To find the thickness of a film with (10-10) faces at which Ta2C (CdI2 type) has a work function of 3.349 eV (within 0.002 eV), I ran LDA calculations in SIESTA 5.4.2. These runs start from structures that had already been relaxed with PBEsol. Calculations can only be done at 5.4, 8, 10.7 and 13.4 Å.

Starting at 10.7 Å, the result is 3.354 eV. Too high, and one result says nothing about the direction. The next run, at 13.4 Å, gives 3.348 eV. That result is within the tolerance of the target, which ends the search.